The task is to find which of 13 films with (100) faces reaches an electron affinity of 4.025 eV ±0.060 eV. Candidates are run one by one with PBEsol in VASP 6.6.1.

Here are the candidates with their band gap, taken from earlier calculations:

```
candidate       crystal structure                    film  band gap (eV)
MgZn4S5(100)                  I-4                   4.3 Å            2.2
GaInAs2(100)               Pmn2_1                   6.2 Å            0.5
Ga2AsP(100)                 P-4m2                  13.7 Å            0.7
ZnCd2SeS2(100)               Imm2                   4.1 Å            2.2
Al2AsP(100)                Pmn2_1                   7.9 Å            1.7
Ga2AsN(100)                Pmn2_1                   3.6 Å            2.0
In3Sb2As(100)               I-4m2                   4.5 Å            0.9
KNa2H3S3(100)                   –  11 Å, K at the surface            3.0
Cd2TeSe(100)               Pmn2_1                   4.4 Å            2.2
ZrTiO4(100)                Pmn2_1                   5.8 Å            4.1
Li2ScInO4(100)              I-4m2                  10.6 Å            2.6
CaTiO3(100)                  Pnma                   5.4 Å            3.0
LiZnPS4(100)                  I-4                   5.7 Å            2.7
```

The choice uses a trend from earlier results for films with (100) faces: where the band gap is larger, the electron affinity is mostly smaller.

I started with Cd2TeSe(100). Its electron affinity comes out as 3.508 eV.

As the value fell short of the target, Al2AsP(100), whose band gap is smaller at 1.7 eV, was calculated next and gave 3.996 eV.

This crystal fits, so the search stops.